### Selecting from crystals of space group Pm-3m by their maximum zone-centre phonon frequencies without LO shift

Which of 15 crystals of space group Pm-3m has a maximum zone-centre phonon frequency without LO shift of 308.2 cm⁻¹, within 10.0 cm⁻¹? To find out, the maximum zone-centre phonon frequency without LO shift is calculated with HSE06 in the unnamed plane-wave code for one candidate at a time. For every candidate the volume per atom is already known from earlier calculations. The table below collects these values.

| candidate | volume per atom (Å³) |
|---|---|
| CoPd3Si8 | 14.777 |
| Y3InO | 21.653 |
| Y3MgN | 23.245 |
| Zr3HfCN3 | 12.036 |
| Pd3PtSi8 | 15.882 |
| HfTa3CN3 | 10.873 |
| TiPd3Si8 | 16.334 |
| La3YO | 28.060 |
| CaCd3O4 | 13.179 |
| BaSr3O4 | 18.228 |
| La3GaO | 25.043 |
| NiPd3Si8 | 15.169 |
| Pd3RuSi8 | 15.361 |
| HfTi3CN3 | 10.109 |
| Sc4O | 18.985 |

Previous results for crystals of space group Pm-3m indicate that a larger volume per atom mostly comes with a lower maximum zone-centre phonon frequency without LO shift. Candidates are chosen with this in mind.

A first calculation, for CoPd3Si8, yields a maximum zone-centre phonon frequency without LO shift of 402.8 cm⁻¹. The result lies above the target. The next candidate therefore has a larger volume per atom, namely Sc4O at 18.985 Å³, and gives 295.9 cm⁻¹. A linear estimate from the two latest results places the target near a volume per atom of 18.501 Å³. Among the remaining candidates, BaSr3O4 (18.228 Å³) is closest, and its result is 303.0 cm⁻¹. That matches the target of 308.2 cm⁻¹ within the tolerance, so this is the crystal that was looked for.